## The density of Ca2Ta2O7 (Fd-3m) as a function of biaxial strain in the (111) plane

Using CHGNet 0.3.0 in the chgnet package, we looked for the biaxial strain in the (111) plane at which the density of Ca2Ta2O7 (Fd-3m) comes to 6.35 g/cm³, allowing a deviation of 0.01 g/cm³. The available runs are restricted to -0.75, 0, +0.75 and +1.5 %, and intermediate settings were not computed.

We started at 0 %, which gives 6.28 g/cm³.

So far the result is too low. Because stretching a crystal usually lowers its density, the search continued with -0.75 % and obtained 6.35 g/cm³. This lies within the tolerance around the target of 6.35 g/cm³, so the search ends after two runs.